# Pressure as a control parameter for the minimum optical phonon frequency of CaH2 (fluorite)

It is to be determined at which pressure the minimum optical phonon frequency of CaH2 (fluorite) reaches 782.46 cm⁻¹, within 4.00 cm⁻¹. This is answered by calculations with PBEsol in VASP. The available settings are limited to 0, 1.5, 3 and 4.5 GPa, and no runs are possible at other values.

The initial setting is 0 GPa, for which the calculation gives 695.44 cm⁻¹. With the first run made at a limit of the range and its value too low, settings on only one side are left for consideration. 3 GPa is selected next. The result is 756.91 cm⁻¹. A straight line through the last two runs reaches the target at about 4.2 GPa. The nearest available setting, 4.5 GPa, is used next and gives 783.46 cm⁻¹. This result is accepted as within the tolerance, and the search is concluded.

A complete record of the runs is given in the following table, ordered as they were performed.

| pressure (GPa) | min. optical phonon at Γ (cm⁻¹) |
|---|---|
| 0 | 695.44 |
| 3 | 756.91 |
| 4.5 | 783.46 |